**A target density among crystals of space group Cmmm that contain fluorine**

The aim is to find, among 12 crystals of space group Cmmm that contain fluorine, one with a density of 2.821 g/cm³, within a tolerance of 0.050 g/cm³. The calculations use SevenNet-l3i5 in SevenNet and are done one candidate at a time.

Each candidate's mean atomic mass is known in advance and appears in the table below.

```
candidate  mean atomic mass (u)
KBiF4                        54
InBiF4                       67
Sr2OF2                       46
CaHgF4                       53
MgZnF4                       28
ZnCd3F8                      46
CuSbF4                       44
CrCuF4                       32
CaMgF4                       23
InCuF4                       42
CaCdF4                       38
GaCuF4                       35
```

We rely on a trend seen in earlier results for crystals of space group Cmmm that contain fluorine. Those with a higher mean atomic mass mostly have a higher density. The search begins with ZnCd3F8, and the result is 5.108 g/cm³. Since the result exceeds the target, the next choice is CaMgF4, whose mean atomic mass of 23 u is lower. It yields 2.817 g/cm³. This crystal meets the target of 2.821 g/cm³, and the search stops after two runs.